Finding the biaxial strain in the (100) plane that gives Al3In2P5 (Imm2) the wanted in-plane stress

Which biaxial strain in the (100) plane gives Al3In2P5 (Imm2) an in-plane stress of 3.1 GPa, within 0.3 GPa? Calculations with PBEsol in Quantum ESPRESSO 7.5 settle this. The workflow accepts only -2, -1, +1 and +2 % as settings, so the answer has to come from this list.

The first run, at +1 %, gives 1.5 GPa.

The current value is too low. Physics tells us that more stretching needs more tensile stress. On that basis we pick +2 % next and get 3.0 GPa. The result falls within the tolerance, and we stop after two runs.